We search among 10 crystals of space group Cm for one whose minimum direct gap equals 3.081 eV to within 0.060 eV. Each candidate is calculated in turn, using HSE06@PBE in GPAW. The structures used here were not relaxed with the same method but had been relaxed beforehand with PBE. The mean atomic mass is already known for every candidate, and the table below lists it.

```
candidate  mean atomic mass (u)
Al5GaAs6                     55
Al5GaSbP5                    40
RbKAu6S4                    120
GaAlP2                       40
Si7Ge4Sn3                    60
MgZn2O3                      34
Mg2SiGeO6                    25
B6PN5                        14
Mg3ZnSe4                     57
Ga2AsP                       61
```

For crystals of space group Cm, earlier results suggest that the mean atomic mass and the minimum direct gap tend to move in opposite directions: a higher mean atomic mass mostly comes with a smaller minimum direct gap. This guides the choice of candidates.

The search begins with Si7Ge4Sn3, which yields 0.898 eV. That result is too low, so a crystal with a lower mean atomic mass comes next: B6PN5, whose mean atomic mass is 14 u. It gives 3.093 eV. Because this result meets the target of 3.081 eV within the tolerance, this crystal is the one the search was after.